The aim is a crystal with a bulk modulus of 79 GPa, within 3 GPa, chosen from 13 crystals that contain tin. Candidates are calculated one by one with PET-OMat-S in UPET 0.3.1. The table below lists the mean nearest-neighbour distance of every candidate, taken from earlier calculations.

```
candidate      structure  mean nearest-neighbour distance (Å)
Sn4TeSe2S           C2/m                               3.0090
Si7Sn                 Pm                               2.3903
Sn6TeSe2S3          P2/m                               2.9680
NiAg2Sn           P4/nmm                               2.7341
Cd3SnS4             Cmmm                               2.7630
Ni3Sn2PCl            R3m                               2.3330
CsRbCdSnI6          P2/m                               3.2268
ThRu2Sn2          I4/mmm                               2.7721
Ge5SnN8               Pm                               1.8660
SiSn2O4           spinel                               1.9168
MgAgSn      half-Heusler                               2.8393
ZnSn3S4            Pm-3m                               2.8503
Ti2MnSnO6             R3                               1.9689
```

Among crystals that contain tin, a larger mean nearest-neighbour distance has mostly gone with a lower bulk modulus in earlier results, so I let that steer the search.

1. I start with SiSn2O4, whose bulk modulus comes out at 121 GPa.
2. That is too high, so I turn to a crystal with a larger mean nearest-neighbour distance: Si7Sn, at 2.3903 Å. It gives 77 GPa.

That is within the tolerance, so this is the crystal I was looking for.